## Search over strain along [0001] under uniaxial stress for the band gap of GeC (P6_3/mmc)

For GeC (P6_3/mmc), the strain along [0001] under uniaxial stress giving a band gap of 0.56 eV, within 0.02 eV, was sought. The runs used evGW0@r2SCAN in VASP. Structural relaxation had been done beforehand with r2SCAN+rVV10. Runs were available for -3.6, -2.4, -1.2 and 0 %, and only for these.

The search began at −2.4 %, which gave 0.68 eV. Since the result was too high and a single run gave no direction, a second run followed at −1.2 %. The result was 0.80 eV.

A linear estimate from the last two runs put the target at about −3.6 %. The run was made at −3.6 %, the closest setting available, and gave 0.55 eV. The search ended here, since the result was within the tolerance.